# Screening of crystals that contain tantalum for a target effective electron mass

The search concerns which of 12 crystals that contain tantalum has an effective electron mass of 0.31 mₑ to within 0.04 mₑ. Candidates are evaluated one by one using LDA in VASP. The crystal structures were not relaxed in these calculations but taken from a prior relaxation with PBE. Below, the candidates are given with the band gap known from earlier calculations.

```
candidate              band gap (eV)
Li2TaNbSe6 (R3)                 0.32
Li2TaNbO6 (R-3)                 2.70
Li2TaAsO6 (R-3)                 2.55
K4TaSbO6 (P3)                   2.82
Sr2TaInO6 (P4/mmm)              0.72
TaSi2BiO8 (I-4m2)               1.63
Y2TaNbO8 (Immm)                 2.24
Lu2TaNbSi4O16 (P-4m2)           2.65
Ta2SbAsO8 (Pnn2)                2.78
ScTaPb2S6 (Pmma)                0.39
Li2TaNbS6 (R3)                  0.77
Na3TaH6O7 (R3)                  4.10
```

Candidates are selected on the basis that, for crystals that contain tantalum, earlier results mostly link a larger band gap with a larger effective electron mass.

For Sr2TaInO6, chosen as the starting candidate, the effective electron mass is found to be 0.44 mₑ. The value exceeds the target, so a candidate with a smaller band gap is chosen. For ScTaPb2S6 (0.39 eV), 0.39 mₑ is obtained. Since this result is too high, a crystal with a smaller band gap is selected next: Li2TaNbSe6, with 0.32 eV, which gives 0.33 mₑ. This crystal is therefore the one sought, and the search was ended after three runs.